### Data on Sr6SnPbO2 (P4/mmm): share of Sr replaced by Ba and the resulting lattice parameter a

The aim is to find the share of Sr replaced by Ba at which the lattice parameter a of Sr6SnPbO2 (P4/mmm) reaches 5.379 Å, to within 0.004 Å. The lattice parameter a is calculated with LDA in VASP. Calculations are available only at the following settings: 0, 33.3, 50, 83.3 and 100 %.

At 83.3 %, the first run yields 5.368 Å. Too low so far. To find out which way to move, a second run is made at 50 %, and it yields 5.234 Å. That moved away from the target, so the search turns to 100 %, on the opposite side, which gives 5.378 Å. As this falls within the tolerance, the search is complete.